Minimum direct gap across crystals that contain cadmium: locating a target value

Among 11 crystals that contain cadmium, we seek one whose minimum direct gap is 2.659 eV within 0.080 eV, calculating candidates one by one with PBE in CP2K. The calculations rest on structures relaxed earlier with PBEsol.

Each candidate comes with a known mean atomic mass, listed here.

```
candidate,mean atomic mass (u)
Cd3Se3O10 (P2_1),46
Zn4CdSe5 (R3m),77
Ta2CdO6 (P4_2/mnm),63
TiCdH2O4 (Pm),28
CdPbTe2 (Cm),144
Mg5Cd3S8 (P222),45
Mg3CdO4 (Cm),31
HfCd2SnO6 (P4/m),62
ZnCdW2O8 (P2),56
SrZnCdAs2 (P3m1),83
ZnCdSi2O6 (C2/c),33
```

The choice is guided by earlier results for crystals that contain cadmium: in these, a higher mean atomic mass mostly comes with a smaller minimum direct gap.

The search opens with CdPbTe2, at 1.102 eV. A value that is too low calls for a lower mean atomic mass, so SrZnCdAs2, whose mean atomic mass is 83 u, is calculated next, giving 0.194 eV. Against the rule of thumb, the value for SrZnCdAs2 is further from the target than before. The mean atomic mass is therefore not all that counts, and further candidates follow. Since the result falls short of the target, the next choice is TiCdH2O4, whose mean atomic mass of 28 u is lower. It yields 2.627 eV. With this result the crystal sought is found, and no further candidates are examined.